The task: find the pressure at which the change in volume per atom of CdSe (zinc blende) comes to -6.484 %, within 0.200 %. The runs use Stillinger-Weber in LAMMPS. For this search, the available settings are 1, 2, 3 and 4 GPa. Values in between cannot be calculated.

We start at 1 GPa. The result is -1.802 %. At the end of the range, the first run gave a value that is too high. That leaves settings on one side only. Next is 2 GPa, which gives -3.486 %. A straight line through the last two runs reaches the target near 3.8 GPa. The closest available setting is 4 GPa. It gives -6.549 %. Close enough. The target of -6.484 % is reached, and the search ends after three runs.